This brief looks for the biaxial strain in the (001) plane at which NiCu4 (C2/m) has a strain normal to the plane of -1.85 %, to within 0.40 %. The calculations use PBE and are run with VASP 6.6.1. For reference, the available settings are -3, -1.5, +1.5 and +3 %, and no others.

A first run is made at +3 %. The result is -3.73 %.
A value that is too low calls for a change of setting, and a crystal that is stretched in a plane usually gets thinner across it. The next choice is +1.5 %, with a result of -1.80 %.
This falls within the tolerance, so the search is complete.
An interpolation between the runs places an exact value of -1.85 % at roughly +1.54 %.